Among 9 crystals of four elements, a crystal with a formation energy of -2.3132 eV/atom is sought, within a tolerance of 0.0900 eV/atom. Each candidate is calculated in turn, with PBE in GPAW.

The candidates and their volume per atom, as obtained in earlier calculations, are as follows.

\begin{tabular}{lrr}
\hline
candidate & structure & volume per atom (Å³) \\
\hline
Al3Ga3SbAs5 & P3m1 & 24.827 \\
NbV2MoO8 & Cmmm & 10.925 \\
Na3Bi2PS6 & P-3m1 & 22.639 \\
NiPtIr2Si4 & Pm & 14.258 \\
NbWSi3Ge & P4mm & 14.630 \\
YHfCoNi & Pmc2\_1 & 17.867 \\
BaCaTi2O6 & Fm-3m & 12.452 \\
Sr2TiSnO6 & P4/mbm & 12.921 \\
Sr3Ti2PbO9 & P4/mmm & 13.373 \\
\hline
\end{tabular}

In earlier work on crystals of four elements, crystals with a larger volume per atom have mostly shown a higher formation energy. The next candidate is chosen with this in mind.

1. First, NiPtIr2Si4 was calculated, giving -0.6408 eV/atom.
2. As the value is too high, the search moved to a smaller volume per atom, choosing NbV2MoO8 (10.925 Å³). The calculation gave -2.2754 eV/atom.

This identifies the crystal in question, and no further candidates were examined.